The task is to find the share of S replaced by Se at which ZrSn2S6 (single layer) has an effective electron mass of 0.538 mₑ, to within 0.006 mₑ. Calculations with PBE, run in GPAW 26.7.0, are used for this. Before these calculations, the structures had been relaxed with a different method, r2SCAN. Calculations are available only at the following settings: 0, 16.7, 50 and 83.3 %.

At 16.7 %, the starting point, the result is 0.651 mₑ. The value is too high. To learn which way it moves, a second run is made at 83.3 %, and the result is 0.522 mₑ. The target lies between the results at 16.7 % and 83.3 %, so the next run is at 50 %, between the two. It gives 0.536 mₑ. This is within the tolerance, so the search ends. Linear interpolation between the runs places the exact value 0.538 mₑ at roughly 49.4 %.